To find a longitudinal speed of sound of 6.67 km/s within 0.08 km/s among 13 crystals that contain niobium, the candidates are calculated one by one with PET-MAD-S 1.6 in UPET 0.3.1. The following table gives the known mean atomic mass of every candidate.

```
candidate,structure,mean atomic mass (u)
TiNbB2,P4/mmm,40.60
Ta2Nb2MoC5,R-3m,70.37
TaNbN2,Pmm2,75.47
TiNbSi2Ge2,F222,57.03
TiTaNb2C4,P2/m,57.83
Ta2NbN3,P-6,82.80
NbRuMoC,P-6m2,75.48
TiTaNb2N4,R3m,58.83
Hf2NbWO8,P1,63.48
Hf2NbVN4,P-1,69.61
ZrTi2NbN4,Cmmm,41.99
ZrHf2NbN4,Cmmm,74.64
Hf2TaNbN4,P-6m2,85.86
```

Among crystals that contain niobium, a higher mean atomic mass mostly goes with a smaller value of longitudinal speed of sound, according to earlier results. The search makes use of this. First, Hf2TaNbN4 is calculated, giving a longitudinal speed of sound of 6.14 km/s. This result is too low, so the next candidate has a lower mean atomic mass: ZrHf2NbN4, with 74.64 u. It gives 5.91 km/s. Contrary to the rule of thumb, ZrHf2NbN4 lies further from the target than the previous candidate. Other factors besides the mean atomic mass evidently matter, and the search goes on. To raise the value, the next candidate is TiTaNb2N4, with a lower mean atomic mass of 58.83 u. Its result is 6.44 km/s. From a linear estimate, the target corresponds to a mean atomic mass of about 51.97 u. The search continues with TiNbSi2Ge2, whose mean atomic mass of 57.03 u is nearest, and obtains 6.69 km/s. This crystal fulfils the condition, which concludes the search.